Which of the crystals of space group I-4 meets a target minimum direct gap?

From a pool of 12 crystals of space group I-4, one candidate at a time is calculated with PBEsol in Quantum ESPRESSO 7.5, with the goal of finding a minimum direct gap of 2.99 eV to within 0.10 eV.

The table below gives the formation energy of each candidate, taken from previous calculations.

| candidate | formation energy (eV/atom) |
|---|---|
| NaLaAu4O8 | -1.0574 |
| Al4InSb4P | -0.1807 |
| ZnAl2Se4 | -0.7913 |
| AlIn4SbP4 | -0.2277 |
| CdCuAgSiTe4 | -0.1049 |
| TiSnS4 | -0.6790 |
| Si4GePbN8 | -0.5776 |
| BAsO4 | -1.7061 |
| MgZn4O5 | -1.7064 |
| Y2AlGaN4 | -1.2235 |
| Si5PbN8 | -0.7083 |
| AlInCu2Te4 | -0.2382 |

For crystals of space group I-4, earlier data suggest that the minimum direct gap is mostly smaller where the formation energy is higher, which is used to direct the search.

The search starts with AlInCu2Te4, yielding 0.54 eV.

Since the result lies below the target, the next candidate should have a lower formation energy. The choice is BAsO4 (-1.7061 eV/atom), giving 4.86 eV.

The last two results, joined by a straight line, point to a formation energy of about -1.0707 eV/atom. Among the candidates left, NaLaAu4O8 is nearest, with -1.0574 eV/atom, and gives 1.66 eV.

A linear estimate from the last two results suggests that the target corresponds to a formation energy near -1.3270 eV/atom. The nearest remaining candidate is Y2AlGaN4, with -1.2235 eV/atom, which yields 2.73 eV.

On the basis of the results obtained and the rule guiding the search, the sought crystal is expected to have a formation energy between -1.7061 eV/atom and -1.2235 eV/atom. None of the remaining untested candidates falls within this interval, and the search therefore ends without a match after four runs. The closest result was obtained for Y2AlGaN4, at 2.73 eV.